The transverse speed of sound of SiO2 (rutile) is to be brought to 7.041 km/s, with a tolerance of 0.010 km/s, by varying the biaxial strain in the (001) plane. All values are obtained from PBEsol calculations in Quantum ESPRESSO. The settings at which a calculation may be performed are restricted to 0, +0.8, +1.6 and +2.4 %.

The first run, at +0.8 %, gives 6.975 km/s. This is too low, and from a single run the direction of the next step cannot be known. A second run is therefore made at +2.4 %, giving 6.809 km/s. If the last two points are joined by a straight line, the target is met at roughly +0.16 %. At 0 %, the nearest setting that can be used, the result is 7.045 km/s. The required value, 7.041 km/s, is reproduced within the tolerance, and the search is concluded.